Choosing the biaxial strain in the (010) plane that gives GeSnSb4Se8 (Cm) a target in-plane stress

This search seeks the biaxial strain in the (010) plane for which the in-plane stress of GeSnSb4Se8 (Cm) equals 1.16 GPa within 0.20 GPa. All runs are PBEsol calculations in GPAW 26.7.0. Only the settings -3, -1.5, +1.5 and +3 % are available for calculation.

The search starts at -3 %, which gives -3.39 GPa.
The search has so far given a value that is too low. We used the fact that more stretching needs more tensile stress to choose the next setting. That setting is +1.5 %. The result is 1.04 GPa.
The deviation from 1.16 GPa is within the tolerance. In total, the search took two runs.